Among 9 crystals of space group Cm, a crystal with a longitudinal speed of sound of 5.624 km/s, within 0.100 km/s, is sought. The candidates are calculated individually with SevenNet-0 in SevenNet 0.13.0.

For each candidate, the mean nearest-neighbour distance has already been calculated. These values are as follows.

```json
[
  {"candidate": "AlIn2As3", "mean nearest-neighbour distance (Å)": 2.58},
  {"candidate": "MgZn2Cd3O6", "mean nearest-neighbour distance (Å)": 2.05},
  {"candidate": "In6SbAs4P", "mean nearest-neighbour distance (Å)": 2.65},
  {"candidate": "La2SiGeO7", "mean nearest-neighbour distance (Å)": 1.82},
  {"candidate": "VMo2Si5Ge", "mean nearest-neighbour distance (Å)": 2.58},
  {"candidate": "ScAlGaInS6", "mean nearest-neighbour distance (Å)": 2.39},
  {"candidate": "HfTiN2", "mean nearest-neighbour distance (Å)": 2.17},
  {"candidate": "Co4Cu", "mean nearest-neighbour distance (Å)": 2.46},
  {"candidate": "TaAg2Pt2", "mean nearest-neighbour distance (Å)": 2.75}
]
```

Previous calculations on crystals of space group Cm show that a lower longitudinal speed of sound is mostly found together with a larger mean nearest-neighbour distance. The next candidate is chosen with this in mind.

In6SbAs4P is calculated first. Its longitudinal speed of sound is 3.423 km/s.

Since the value falls short of the target, the next candidate has a smaller mean nearest-neighbour distance. This is MgZn2Cd3O6 (2.05 Å), which yields 5.074 km/s.

The straight line through the two most recent results reaches the target near a mean nearest-neighbour distance of 1.85 Å. La2SiGeO7, with 1.82 Å, is the closest candidate left. Its result is 5.663 km/s.

This crystal therefore meets the requirement, and the search concludes after three runs.